A series of PBEsol calculations with ABINIT 10.8.3 was used to identify the biaxial strain in the (11-20) plane at which the volume per atom of GaAlP2 (R3m) comes to 19.665 Å³, within 0.030 Å³. Calculations are available only at the following settings: -2.25, -1.5, -0.75 and 0 %.

The search started at -1.5 % with a result of 19.885 Å³. It is known that stretching a crystal usually gives it more volume. As the value so far was too high, the search moved to -2.25 %, where the result was 19.686 Å³. With the target of 19.665 Å³ reproduced within the tolerance, the search is complete.